Searching crystals that contain zirconium for a chosen density

We look for a crystal among 13 crystals that contain zirconium with a density of 4.7 g/cm³, to within 0.1 g/cm³. Each candidate is calculated separately, using PBE+D3(BJ) in VASP. To guide the choice, here is the mean atomic mass of every candidate, known before the search.

| candidate | structure | mean atomic mass (u) |
|---|---|---|
| ZrHfCl8 | P2 | 55.3 |
| ZrPdWS6 | Cm | 63.8 |
| ZrTiSn2S8 | P2 | 52.7 |
| ZrHfF8 | P2 | 42.2 |
| Zr2Sn2Se7S | Cm | 83.7 |
| ZrHfTe2Se2 | P2/m | 113.8 |
| Zr4Te3S5 | Pm | 75.7 |
| Zr4Se3S5 | Pm | 63.5 |
| ZrGeTe | P4/nmm | 97.2 |
| ZrHfBr8 | P2 | 90.9 |
| ZrHf3Te2Se6 | Pm | 113.0 |
| ZrAsBr | P3m1 | 82.0 |
| ZrPt3Se4S4 | P3m1 | 93.4 |

Earlier results for crystals that contain zirconium show that those with a higher mean atomic mass mostly have a higher density. This guides which candidate to try next.

First up is ZrPt3Se4S4, with a result of 7.9 g/cm³. Too high, so we choose a lower mean atomic mass. The next candidate is ZrTiSn2S8 (52.7 u), which gives 4.1 g/cm³. A straight line through the last two results puts the target at a mean atomic mass of about 59.1 u. Of the candidates left, ZrHfCl8 comes nearest (55.3 u), and it gives 3.4 g/cm³. The result for ZrHfCl8 does not follow the rule of thumb and moves away from the target. We keep in mind that the mean atomic mass is not the only factor and go on. Since the value is too low, we pick Zr4Te3S5, whose mean atomic mass is higher at 75.7 u. The calculation gives 5.1 g/cm³. The linear estimate from the last two results is a mean atomic mass of about 70.9 u. We take ZrPdWS6, the nearest candidate left with 63.8 u, and obtain 5.7 g/cm³. Against the rule of thumb, ZrPdWS6 takes us further from the target. Clearly other factors matter besides the mean atomic mass, so the search continues. Since the value is too high, we pick Zr4Se3S5, whose mean atomic mass is lower at 63.5 u. The calculation gives 4.7 g/cm³. This crystal therefore meets the target of 4.7 g/cm³, and the search is complete after six runs.